**Which of the crystals that contain hafnium has the wanted band gap?**

Which of these 11 crystals that contain hafnium has a band gap of 1.424 eV, within 0.100 eV? To answer that, the candidates were calculated one at a time with r2SCAN in VASP. Before starting, we already had the mean atomic mass for all candidates, given in the following table.

```
candidate           mean atomic mass (u)
Zr6HfVN8 (P2/m)                     55.6
Hf3Nb2N5 (R-3m)                     79.1
HfSi3S8 (C2/m)                      43.3
HfTiS4 (Cmmm)                       59.1
BaHfSb2O8 (P-3m1)                   57.3
Hf4GeSn3 (P-43m)                   142.8
Ca2HfSe4 (I4/mmm)                   82.1
ZrHfTi2N2 (Amm2)                    65.6
HfSi2GeSe8 (P3m1)                   78.3
Ca2ZrHfO6 (P4/mmm)                  44.6
HfSi7C8 (R3m)                       29.4
```

A helpful pattern from earlier work on crystals that contain hafnium is that those with a higher mean atomic mass mostly have a smaller band gap. We can use that to decide which candidate to try.

The first candidate is ZrHfTi2N2, and its band gap comes out at 0.000 eV. Since the value falls short, the next candidate is HfSi7C8, whose mean atomic mass of 29.4 u is lower. The result is 1.357 eV. This crystal is the answer, since its result is within the tolerance of the target.